Our aim is to find the share of Rh replaced by Ag at which Rh (fcc) has a density of 11.132 g/cm³, within 0.090 g/cm³. To this end we carry out a series of PBEsol calculations in Quantum ESPRESSO. Here the choice is limited: a run can be performed at 0, 25, 50, 75 and 100 %, and at no other setting.

The search opens with a run at 50 %, which gives 11.590 g/cm³. The value is above the target, but from one run alone we cannot tell in which direction to go. A second run at 0 % gives 12.626 g/cm³. A straight line through the last two runs reaches the target at about 72 %. The nearest available setting is 75 %, which gives 11.191 g/cm³. This meets the target of 11.132 g/cm³ within the tolerance, which brings the search to an end.